### Finding the biaxial strain in the (10-10) plane that gives ZrHfN2 (P-6m2) a chosen mean nearest-neighbour distance

The question here is at which biaxial strain in the (10-10) plane the mean nearest-neighbour distance of ZrHfN2 (P-6m2) reaches 2.2802 Å, to within 0.0004 Å. We answer it with PET-OMat-S calculations in UPET 0.3.1. Only a fixed set of settings is available for the runs, namely 0, +0.75, +1.5 and +2.25 %.

At +1.5 %, the starting point, the calculation yields 2.2754 Å. We are below the target. To learn which way to go, we need a second run, and at +0.75 % it gives 2.2783 Å. A linear estimate from the last two runs puts the target at roughly +0.26 %. The nearest setting available is 0 %, and the run there yields 2.2800 Å. That is close enough to the target of 2.2802 Å, and no further runs were needed. In total the search took three runs.